Calculations with PBE in SIESTA are used to find the biaxial strain in its plane at which SnSe2 (single layer) has a maximum zone-centre phonon frequency without LO shift of 244.05 cm⁻¹. A deviation of up to 0.90 cm⁻¹ is accepted. The search is limited to the settings -1.2, 0, +1.2 and +2.4 %, since runs are possible there and nowhere else.

The first run, at +2.4 %, gives 237.42 cm⁻¹.

An end setting was tried first, and the value it gave lies below the target. The remaining candidates are therefore all on one side. +1.2 % is next and yields 244.52 cm⁻¹. This result is close enough to the target, so no further run is needed.